For ErNbO4 (I-4m2), the biaxial strain in the (001) plane is varied until the volume per atom is within 0.03 Å³ of 15.14 Å³. All runs use SevenNet-0 in SevenNet. Runs exist for 0, +1.5, +3 and +4.5 % only. Other settings are not covered.

Starting value: 14.98 Å³ at 0 %.

+3 % is chosen next. The value so far is too low, and stretching a crystal usually gives it more volume. The run with +3 % gives 15.32 Å³.

A linear estimate based on the last two runs gives +1.4 %. The closest available setting is +1.5 %. It yields 15.14 Å³.

This value meets the target within the tolerance, and the search is finished after three runs.